In this example we ask at which strain along [001] under uniaxial stress the transverse strain of CoNiCuSn (P2_1/m) reaches -0.480 %, within 0.050 %. We answer the question with calculations using MACE-MPA-0 in MACE 0.3.16. The calculations can be carried out only at the following settings: -1.5, -0.75, +0.75 and +1.5 %.

Our starting point is -1.5 %, which gives 0.446 %. The value so far is too high. We know that a crystal that is stretched in one direction usually shrinks across it, so the next setting to try is -0.75 %. It gives 0.220 %. Assuming a straight line through the two most recent points, we expect the target at about +1.57 %. The run at +1.5 %, the nearest available setting, gives -0.458 %. Since this value is close enough to the target of -0.480 %, the search is complete. It took three runs.

Each run mentioned in this section appears in the table below, in chronological order.

| strain (%) | transverse strain (%) |
|---|---|
| -1.5 | 0.446 |
| -0.75 | 0.220 |
| 1.5 | -0.458 |